# Locating the pressure at which SrSnO3 (cubic perovskite) attains a given lattice parameter a

To establish the pressure that gives SrSnO3 (cubic perovskite) a lattice parameter a of 4.054 Å (tolerance 0.006 Å), a series of WC calculations was performed with SIESTA. Runs are available at 0, 4, 8 and 16 GPa and at no other settings.

The first run was performed at 0 GPa and gave 4.086 Å. The next setting, 4 GPa, was selected on physical grounds: the value so far was too high, and pressure usually shortens the lattice parameters. This run gave 4.054 Å. The result is within the tolerance, and no further runs were needed. In total the search took two runs.